Matching a wanted maximum atomic spin moment within a set of crystals of space group R-3m that contain gallium

Among 13 crystals of space group R-3m that contain gallium, we look for one with a maximum atomic spin moment of 6.92 μB, to within 0.01 μB. Calculations use PBE+U in VASP, one candidate per run.

The candidates and their volume per atom, as found in earlier calculations, are these:

| candidate | volume per atom (Å³) |
|---|---|
| Eu2Zn3Ga2Cu12 | 15.3 |
| Eu2Mn6Ga3Co8 | 14.5 |
| Gd5Al9Ga6 | 19.8 |
| Gd2Ga2Fe15C3 | 12.5 |
| Eu2Ga5Ni12 | 13.9 |
| Gd2Ga6AuSi4 | 20.6 |
| Sr3Eu2Ga9 | 24.2 |
| Eu2Zn11Ga6 | 18.0 |
| Sr4GdGa9 | 23.9 |
| Eu2Ga2Fe15C3 | 12.7 |
| Cr3GaCu2O8 | 10.8 |
| Eu2Ga2Co9Ru6 | 14.3 |
| Eu2Ga2Co15 | 13.4 |

For crystals of space group R-3m that contain gallium, earlier results show that the maximum atomic spin moment is mostly larger where the volume per atom is larger. We let this guide the search. First up is Sr4GdGa9, which gives 7.08 μB. That result is too high, so a crystal with a smaller volume per atom comes next: Gd5Al9Ga6, whose volume per atom is 19.8 Å³. It gives 6.93 μB. That matches the target within the tolerance. This crystal is the one we were looking for.